Here is how I searched 13 crystals that contain gallium for a bulk modulus of 140.3 GPa, within 4.0 GPa. The runs used PET-OMat-S in UPET 0.3.1, one candidate at a time. Here is the volume per atom of each candidate from earlier calculations.

```
candidate     structure  volume per atom (Å³)
Ga5InAs6           P3m1                24.793
Al2Ga3SbAs3P         Cm                24.308
LaScCrGa6         F-43m                19.006
Ga2In4As3P3          Cm                25.990
AlGa2In3Te6          Cm                28.744
LaGa5Pt          P4/mmm                20.296
Al3Ga2InAsP5         Cm                22.176
Ga12Mo             Im-3                17.643
GaFe6Sn           P-6m2                13.129
GaNi2Sb          Pmn2_1                15.414
Mn3Ga2Fe3          C2/m                12.202
Sc6GaInN8          Immm                11.540
Ga3In2N5            R3m                13.465
```

Earlier results help here. For crystals that contain gallium, those with a larger volume per atom mostly show a lower bulk modulus. So the volume per atom guides the search.

I started with AlGa2In3Te6, which gave 37.4 GPa.

That is too low, so I picked a crystal with a smaller volume per atom: Ga12Mo, at 17.643 Å³. It gave 9.4 GPa.

That didn't follow the rule. The result for Ga12Mo moved away from the target, so more than volume per atom matters here. I kept going. With the last value too low, Sc6GaInN8 is taken next, as its volume per atom (11.540 Å³) is smaller. The calculation yields 190.6 GPa.

From the last two results, a linear estimate suggests a volume per atom of about 13.234 Å³. So I ran GaFe6Sn, whose volume per atom of 13.129 Å³ is closest. That gave 115.1 GPa.

Drawing a straight line through the last two points gives a volume per atom of roughly 12.599 Å³. Mn3Ga2Fe3, at 12.202 Å³, is the nearest one left. It gave 141.8 GPa.

This one fits, so I stopped here.